Volume per atom of BaTiO3 (Amm2) as a function of pressure

The question addressed is at which pressure the volume per atom of BaTiO3 (Amm2) comes to 13.585 Å³, within 0.050 Å³. It is answered with PBE calculations in VASP. Only the settings 0, 3, 6 and 9 GPa are available for runs.

The initial calculation is performed at 6 GPa and yields 12.829 Å³. The value obtained so far is too low. Since pressure lowers the volume per atom, 0 GPa was run next, and 13.550 Å³ was obtained. The tolerance is met, and the search is concluded after two runs.